The aim is to find, among 10 crystals that contain phosphorus, a crystal whose elastic constant C11 is 67.8 GPa, to within 10.0 GPa. Candidates are calculated one after the other using r2SCAN in GPAW.

The table below lists the formation energy of each candidate, taken from earlier calculations.

| candidate | formation energy (eV/atom) |
|---|---|
| NbFeP (half-Heusler) | -0.628 |
| YP (rock salt) | -1.907 |
| In3SbP2 (P3m1) | -0.287 |
| Be2GeSnP4 (I-4) | -0.313 |
| In2CdSnP4 (I-42m) | -0.286 |
| Mg3P (Cu3Au type) | -0.143 |
| Be2SiGeP4 (I-4) | -0.398 |
| KSnP (P6_3mc) | -0.460 |
| GaInP2 (P-4m2) | -0.422 |
| TaP (I4_1md) | -1.024 |

As a guide, earlier results show that crystals that contain phosphorus with a higher formation energy mostly have a lower elastic constant C11.

The search starts with In2CdSnP4, which gives 96.3 GPa. Too high. Moving to a higher formation energy, the next choice is Mg3P (-0.143 eV/atom), which yields 69.5 GPa. So this is the crystal in question, and the search stops after two runs.